Looking through films with (001) faces for a suitable surface energy

The task is to find which of 9 films with (001) faces comes to a surface energy of 1.21 J/m², allowing 0.10 J/m². The candidates are calculated with PBEsol in GPAW, one at a time.

The following table shows the mean nearest-neighbour distance of the candidates, which is known from earlier calculations.

| candidate | crystal structure | film | mean nearest-neighbour distance (Å) |
|---|---|---|---|
| Ta2NbV2C5(001) | Immm | 15.3 Å | 2.131 |
| YAs(001) | rock salt | 17.2 Å | 2.844 |
| WC(001) | Cmcm | 4.5 Å | 2.000 |
| RhRu2(001) | Cmcm | 8.5 Å | 2.574 |
| YB12(001) | Fm-3m | 11.2 Å | 1.761 |
| TiSi2(001) | Fddd | 8.5 Å | 2.510 |
| CuAg(001) | P4/nmm | 21.5 Å | 2.580 |
| CdSe(001) | rock salt | 11.3 Å | 2.741 |
| Ni(001) | fcc | 5.2 Å | 2.417 |

Earlier results for films with (001) faces show that those with a larger mean nearest-neighbour distance mostly have a lower value of the surface energy. This was used to guide the choice of candidates.

The first calculation is for TiSi2(001) and gives 2.14 J/m². The value is too high. The next choice is therefore CdSe(001), which has a larger mean nearest-neighbour distance of 2.741 Å, and its result is 0.31 J/m². The last two results give a straight line. The target lies at a mean nearest-neighbour distance of about 2.627 Å. Of the candidates left, CuAg(001) is closest (2.580 Å). It gives 1.16 J/m². The result is within the tolerance, which means this crystal is the answer, found after three runs.